The question is which of 8 films that contain barium has an ionisation energy of 3.068 eV, within 0.070 eV. The ionisation energy is calculated for one candidate at a time with PBE+D3(BJ) in VASP. These calculations start from structures that had already been relaxed with PBEsol.

Here are the values of band gap for the candidates, all from earlier calculations:

```
candidate      crystal structure    film  band gap (eV)
BaCl2(010)                  Pnma   9.3 Å          5.079
BaGa2As2(010)             P2_1/c  19.7 Å          0.901
Ba2PbO4(001)              I4/mmm  13.3 Å          1.575
Ba2Sn(010)                  Pnma  11.1 Å          0.211
BaZnAsF(100)              P4/nmm   4.2 Å          1.049
BaSrPI(11-20)                R3m   6.9 Å          0.738
Ba2CuO3(010)                Immm   8.2 Å          0.651
BaIF(100)                 P4/nmm   6.9 Å          3.208
```

Since earlier results for films that contain barium show that a larger band gap mostly comes with a higher ionisation energy, that relation is used to decide which candidate to try.

Starting with Ba2Sn(010), the calculation gives 2.443 eV. As the result lies below the target, the search continues with BaZnAsF(100), where the band gap is larger at 1.049 eV, and obtains 3.931 eV. From a straight line through the last two points, the target should lie at a band gap of around 0.563 eV. Ba2CuO3(010), at 0.651 eV, is the closest of those left and gives 3.054 eV. This crystal fits the requirement, so no further candidates need to be checked.